Crystals that contain tin: picking a crystal by its transverse speed of sound

Find one of 13 crystals that contain tin whose transverse speed of sound is 5.015 km/s, within 0.070 km/s. You compute the candidates one after another using PBEsol in GPAW. The table below lists the mean atomic mass of every candidate, which is already known.

```
candidate	mean atomic mass (u)
SnSiO4 (I-4m2)	35.13
Mg4SiSn (P4/mmm)	40.67
Sn3PbS4 (Pm-3m)	86.45
Ge2SnSe2S (P3m1)	75.66
ZnBeGeSnP4 (I-4)	48.70
Ga2CdSnAs4 (I-42m)	83.78
Si2GeSnO8 (Pm)	31.29
HfNiSn (half-Heusler)	118.63
SiSn3O8 (R-3)	42.68
Ge3Sn2C (P3m1)	77.89
Sr2SnPbO6 (Fm-3m)	59.71
MgAuSn (half-Heusler)	113.33
Si7Ge8Sn (P-4m2)	56.02
```

The choice follows a trend from earlier results for crystals that contain tin. Where the mean atomic mass is higher, the transverse speed of sound is mostly lower.

SiSn3O8 comes first, with a transverse speed of sound of 4.106 km/s. To raise the value, you take SnSiO4, with a lower mean atomic mass (35.13 u), and obtain 3.720 km/s. Contrary to the rule, SnSiO4 moves away from the target. So the mean atomic mass is only part of the picture, and the search goes on. To raise the value, you take Si2GeSnO8, with a lower mean atomic mass (31.29 u), and obtain 5.058 km/s. That matches the target of 5.015 km/s, and the search ends after three runs.